Here we search for the biaxial strain in the (001) plane that gives BaSn3Pb2O9 (P4/mmm) a minimum direct gap of 1.074 eV, with a tolerance of 0.030 eV, by running PBE calculations in VASP. Runs are available at 0, +1, +2 and +3 % and at no other settings.

A first calculation at 0 % yields 1.269 eV.

The value from the first run, made at the end of the range, is too high. The remaining settings all lie on one side, so +1 % comes next. It yields 1.078 eV.

We are now close enough to the target of 1.074 eV, and the search is complete after two runs.